The search covers 8 crystals of space group Pbcn, looking for a band gap of 1.844 eV within 0.100 eV. I calculated the band gap for one candidate at a time, with PBE in VASP. Before these calculations, the structures were relaxed with PBEsol, which is a different method from the one used for the values here. The table below gives the mean atomic mass of each candidate, which was known in advance.

| candidate | mean atomic mass (u) |
|---|---|
| Mo2C | 67.97 |
| TaAlO4 | 45.32 |
| ZnSe2O5 | 37.91 |
| PbO2 | 79.73 |
| Ta2C | 124.64 |
| GeO2 | 34.88 |
| SnO2 | 50.24 |
| W2C | 126.56 |

Earlier results for crystals of space group Pbcn show that those with a higher mean atomic mass mostly have a smaller band gap. That gives a sensible way to choose which candidate to try.

Starting with Ta2C, the calculated band gap is 0.000 eV. This is less than the target, which points toward a lower mean atomic mass. PbO2, with 79.73 u, gives 0.000 eV. Since the value falls short, the next candidate is GeO2, whose mean atomic mass of 34.88 u is lower. The result is 1.870 eV. GeO2 meets the target with 1.870 eV, after three runs.